## Target density in crystals that contain phosphorus

Among 12 crystals that contain phosphorus, the target is a density of 8.467 g/cm³ to within 0.200 g/cm³. Calculations use r2SCAN in VASP 6.6.1 and treat one candidate at a time.

Known values of mean atomic mass for all candidates:

\begin{tabular}{lr}
\hline
candidate & mean atomic mass (u) \\
\hline
AlPS4 (I-4) & 31.0 \\
Ga2In2SbAsP2 (P1) & 78.5 \\
AlIn5As3P3 (Cm) & 76.6 \\
AlIn2P2N (Pm) & 55.4 \\
Al6As5P (Pm) & 47.3 \\
TaNb2P3 (Immm) & 76.6 \\
Al4AsP3 (R-3m) & 34.5 \\
Zr2Hf4P5C (Cm) & 88.6 \\
Ga3Sb2P (Imm2) & 80.6 \\
In4BiSbP2 (Pm) & 106.5 \\
K6NbPSe8 (R3) & 61.9 \\
CoIrAsP (Pmm2) & 89.3 \\
\hline
\end{tabular}

The search draws on a trend seen earlier for crystals that contain phosphorus: a higher mean atomic mass mostly comes with a higher density.

For AlIn2P2N, the first candidate, the density comes out at 4.648 g/cm³. The result falls short of the target. Moving to a higher mean atomic mass, we take CoIrAsP (89.3 u), which gives 10.392 g/cm³. A linear estimate from the last two results points to a mean atomic mass near 77.9 u. The closest remaining candidate is Ga2In2SbAsP2, at 78.5 u, with 5.084 g/cm³. The last two results, on a straight line, place the target near a mean atomic mass of 85.4 u. We take Zr2Hf4P5C, the closest of the rest at 88.6 u, and obtain 8.586 g/cm³. This crystal meets the target of 8.467 g/cm³, and the search stops here.